**Setting the volume per atom of Al2O3 (R-3c) by varying the strain along [0001] under uniaxial stress**

We ask at which strain along [0001] under uniaxial stress the volume per atom of Al2O3 (R-3c) reaches 8.836 Å³, within 0.010 Å³. We answer this with PBE calculations in VASP. Calculations are available only at 0, +1.5, +3 and +4.5 %.

The first run, at 0 %, gives 8.755 Å³. The result to date is too low. The next step follows from the fact that stretching a crystal usually gives it more volume. Setting +3 % gives 8.929 Å³. A straight line through the last two runs reaches the target near +1.4 %. The nearest available setting is +1.5 %. It gives 8.840 Å³. With this result inside the tolerance, the search stops.